The search concerned NaI (rock salt): at which share of I replaced by H would its volume per atom be 14.717 Å³, within 1.000 Å³? It was carried out with PBE in Quantum ESPRESSO 7.5. Calculations could be performed at 0, 25, 50, 75 and 100 %, and at these settings alone.

The value obtained in the first run, at 25 %, was 31.995 Å³. The value was too high. Since one run alone did not indicate the direction, a second one followed at 0 %, giving 34.907 Å³. Going the other way, to 50 %, gave 28.246 Å³, since the last step had led away from the target. The previous step had fallen short of the target while going in the right direction, so 75 % was taken next. It gave 23.083 Å³. The value had moved the right way but not far enough. The next run was made further along, at 100 %, and gave 14.136 Å³. Since the value was within the tolerance, the search concluded, having required five runs in all.